For SnO2 (rutile), the density should reach 6.878 g/cm³, give or take 0.007 g/cm³. The setting varied is the biaxial strain in the (100) plane, and each run uses PBEsol in VASP. Runs are available only at the following settings: -2.25, -1.5, -0.75 and 0 %.

The first calculation is done at 0 % and comes out at 6.830 g/cm³. So far the result is too low. It is known that stretching a crystal usually lowers its density, which points the search toward -0.75 %. That run gives 6.865 g/cm³. Going the same way a bit further, the run at -1.5 % gives 6.902 g/cm³. Here the search runs out of settings. The result for -1.5 % and the result for -0.75 % sit on either side of 6.878 g/cm³, but neither is within the tolerance. Of the two, -0.75 % comes closest with 6.865 g/cm³. Joining the two results with a straight line reaches 6.878 g/cm³ near -1.01 %.

All runs from this section are collected below, in the order in which they were made.

| strain (%) | density (g/cm³) |
|---|---|
| 0 | 6.830 |
| -0.75 | 6.865 |
| -1.5 | 6.902 |